Calculations with r2SCAN in VASP 6.6.1 are used to determine the biaxial strain in the (001) plane at which Si5C (P2/m) has a mean nearest-neighbour distance of 2.074 Å, to within 0.001 Å. Calculations are available only at the following settings: -2.25, -1.5, -0.75 and 0 %.

The search opens with a run at 0 %, which gives 2.087 Å. The current value is too high, and the physics offers a clear guide here: stretching a crystal usually moves its atoms apart. Following this, the search turns to -0.75 %, where the value is 2.080 Å.

The last two runs, joined by a straight line, point to roughly -1.39 %. At -1.5 %, the closest setting available, the value is 2.074 Å. With the result now inside the tolerance, the search ends. It required three runs in all.